For AlN (rock salt), we look for the share of N replaced by P that gives a density of 4.10 g/cm³ (within 0.05 g/cm³). Calculations with PBEsol in VASP will tell us. The answer must come from the settings we can actually run. Those are 0, 25, 50, 75 and 100 %, and only those.

First try: 50 %. This gives 3.31 g/cm³. Too low. We need a second point to see which way the value moves. At 100 % it is 3.02 g/cm³. The value moved away from the target. We reverse and run at 25 %. This gives 3.61 g/cm³. Right direction, too small a step. We continue to 0 %. There the value is 4.11 g/cm³. That meets the tolerance. No further runs are needed. If we interpolate between runs, the exact value of 4.10 g/cm³ falls at about 0.5 %.